## Screening crystals that contain ruthenium by formation energy

Question: which of the 13 crystals that contain ruthenium reaches a formation energy of -2.379 eV/atom, within 0.100 eV/atom? It is answered by calculating one candidate at a time with PBE in Quantum ESPRESSO.

The mean atomic mass of each candidate is already known:

```
candidate          mean atomic mass (u)
Co3RuSi3Ge (R3)                      54
AgPtRu3 (R3m)                       121
TiAlPtRu (P4mm)                      93
ZrRuPb2O6 (R3m)                      70
CoRu3Si4 (Pm)                        59
CoIrRu (Imm2)                       117
CoNiRu2 (Pmmm)                       80
BaSrTiRuO6 (P4mm)                    47
Nb3Ru2C2N3 (Amm2)                    55
Co3Ni3RuGe (R3)                      66
Co3Ni2Ru5 (Cmmm)                     80
Ba2NbRuO6 (Fm-3m)                    56
CoPdRuSi6 (P3m1)                     48
```

Since earlier results for crystals that contain ruthenium mostly pair a higher mean atomic mass with a higher formation energy, this trend directs the search.

The search begins with Nb3Ru2C2N3, which gives -0.282 eV/atom. To bring the value down, CoPdRuSi6 is taken next, since its mean atomic mass is lower (48 u). The result is -0.312 eV/atom. The result lies above the target, so BaSrTiRuO6, whose mean atomic mass is lower at 47 u, is tried. It gives -2.447 eV/atom. The search therefore ends here, after three runs, with the crystal that reaches -2.379 eV/atom.